## Adjustment of thickness of a film with (11-20) faces to set the ionisation energy of ZnGeN2 (R3m)

At which thickness of a film with (11-20) faces does the ionisation energy of ZnGeN2 (R3m) come to 5.50 eV, within 0.01 eV? Runs with PBEsol in Quantum ESPRESSO 7.5 were made to find out. Runs were possible only at the following settings: 4.8, 6.4, 8 and 9.5 Å.

A first run at 6.4 Å gave 5.65 eV.

The result exceeded the target, but a single run gave no direction. A second run at 4.8 Å gave 5.66 eV.

The last step had gone the wrong way, so the next run was made on the other side, at 8 Å. It gave 5.50 eV.

The value lay within the tolerance, which ended the search.